This search asks which of 13 crystals that contain yttrium has a volume per atom of 20.5 Å³, within 0.6 Å³. We calculate the volume per atom with MACE-MPA-0 in MACE, one candidate at a time.

The following table gives the known mean atomic mass for all candidates.

```json
[
  {"candidate": "YSc2InN4 (I-4m2)", "mean atomic mass (u)": 43.71},
  {"candidate": "NaYBi (I4/mmm)", "mean atomic mass (u)": 106.96},
  {"candidate": "Y2ScAlN4 (Cm)", "mean atomic mass (u)": 38.22},
  {"candidate": "LuYHg6 (R-3m)", "mean atomic mass (u)": 183.43},
  {"candidate": "Y2TaSbO8 (Cm)", "mean atomic mass (u)": 50.71},
  {"candidate": "YSc2TiO6 (P4/mmm)", "mean atomic mass (u)": 32.27},
  {"candidate": "LuYO3 (cubic perovskite)", "mean atomic mass (u)": 62.37},
  {"candidate": "LaYAl2O6 (R-3)", "mean atomic mass (u)": 37.78},
  {"candidate": "LuYTl6 (P4/mmm)", "mean atomic mass (u)": 186.27},
  {"candidate": "YAlPd (P-62m)", "mean atomic mass (u)": 74.10},
  {"candidate": "LaYCu2Sb4 (P4mm)", "mean atomic mass (u)": 105.24},
  {"candidate": "NaYO2 (I4_1/amd)", "mean atomic mass (u)": 35.97},
  {"candidate": "Y3ScO6 (P-3m1)", "mean atomic mass (u)": 40.77}
]
```

The search draws on a trend from earlier results: crystals that contain yttrium with a higher mean atomic mass mostly have a larger volume per atom.

We start with Y3ScO6, whose volume per atom comes out as 15.0 Å³.

Too low, so we choose YAlPd, whose mean atomic mass is higher at 74.10 u. Its result is 20.5 Å³.

This crystal meets the target, and the search ends.